**Screening of crystals that contain cobalt for a target longitudinal speed of sound**

Among 13 crystals that contain cobalt, a crystal with a longitudinal speed of sound of 5.25 km/s (tolerance 0.04 km/s) is sought. Candidates are calculated one after the other with EAM using LAMMPS. For each candidate, the volume per atom from earlier calculations is given in the table below.

```
candidate   structure  volume per atom (Å³)
CoCu3            R-3m                 11.65
Fe2CoPt          Cmmm                 11.92
Co3Ni4Pd         P2/m                 11.57
Co2CuAg           R3m                 13.09
FeCo2Ni4Pd      P-4m2                 11.61
CoCuAg2          C2/m                 14.60
Co3Ni5           P2/m                 10.99
CoCu2          I4/mmm                 11.60
CoAg             P2/m                 14.29
Co6NiPd        Pmn2_1                 11.66
CoCuAg2          Pmm2                 14.59
CoCu3        P6_3/mmc                 11.75
Co3Ni3Pd2          Pm                 12.16
```

For crystals that contain cobalt, a lower longitudinal speed of sound has mostly been found together with a larger volume per atom in earlier results, and candidates are chosen on this basis.

Starting with CoCuAg2 (Pmm2), the result is 4.23 km/s. The value falls short of the target. Next, CoCu2 is chosen for its smaller volume per atom (11.60 Å³), and 4.79 km/s is obtained. As the value lies below the target, Co3Ni5 is selected, having a smaller volume per atom of 10.99 Å³. It gives 5.64 km/s. A straight line through the last two results puts the target at a volume per atom of about 11.27 Å³. Of the candidates left, Co3Ni4Pd comes nearest, at 11.57 Å³. It gives 5.27 km/s. This is the crystal that was sought, and the search ends after four runs.